The goal is a band gap of 1.65 eV for Zn4CdTe5 (Cm), within 0.04 eV. We vary the share of Zn replaced by Mg and calculate each setting with PBEsol in VASP 6.6.1. Only 0, 37.5, 50, 75 and 100 % are available as settings for the runs.

Our first run uses 50 % and returns 1.21 eV.

Since the value is too low and one point gives no direction, we add a run at 37.5 %, which yields 1.12 eV.

That step takes us away from the target, so we go the other way, to 75 %, and obtain 1.41 eV.

We keep going the same way and try 100 %, which gives 1.64 eV.

This meets the target of 1.65 eV: 100 % gives 1.64 eV, after four runs in all.